Finding a target volume per atom among crystals of three elements

Out of 13 crystals of three elements, we want one whose volume per atom comes to 28.0 Å³, with a tolerance of 0.4 Å³. The volume per atom is computed with PBE+U in VASP, one candidate after another. Before starting, here is the mean atomic mass of every candidate, taken as known.

| candidate | mean atomic mass (u) |
|---|---|
| MnAg6O4 (P4_2/nmc) | 70 |
| Rb2V6O13 (C2/m) | 33 |
| Eu2CdAu2 (P4/mbm) | 162 |
| Mn3TlO4 (Fm-3m) | 54 |
| Mn2GeO5 (Cmc2_1) | 33 |
| Rb2MnO3 (Cmce) | 46 |
| V3Pb2O9 (Cc) | 51 |
| CoCu2F6 (P-3m1) | 33 |
| LiCr7O12 (Im-3) | 28 |
| Eu2Co3Ge5 (Ibam) | 84 |
| Al2Co2O5 (P6_3/mmc) | 28 |
| K3V8O17 (Cm) | 28 |
| Li14Co2O9 (P-3) | 14 |

Among crystals of three elements, a higher mean atomic mass mostly goes with a larger volume per atom, according to earlier results. That helps us decide which candidate to try.

The search begins with Li14Co2O9. Its volume per atom is 9.3 Å³. Too low. We pick Eu2Co3Ge5, whose mean atomic mass is higher at 84 u, and obtain 17.4 Å³. We are below the target. The next crystal, Eu2CdAu2, has a higher mean atomic mass (162 u) and gives 27.9 Å³. With this result, the crystal we were after has been found.